# Search for the biaxial strain in the (0001) plane that sets the band gap of Ga2TeSe (R3m)

The aim is to find the biaxial strain in the (0001) plane at which Ga2TeSe (R3m) has a band gap of 0.39 eV, within 0.01 eV. The band gap is calculated with PBE+D3(BJ) in VASP. Calculations are available only at -2.25, -1.5, -0.75 and 0 %.

A first calculation at -2.25 % gives 0.54 eV. Settings on only one side remain after the first run, at an extreme setting, returned a value that is too high. Running -1.5 % next gives 0.48 eV. This step was in the right direction but too short. Continuing to 0 % gives 0.28 eV. A straight line through the last two runs reaches the target at about -0.83 %. The nearest available setting is -0.75 %, which gives 0.39 eV. The target value 0.39 eV is reached within the tolerance, which ends the search.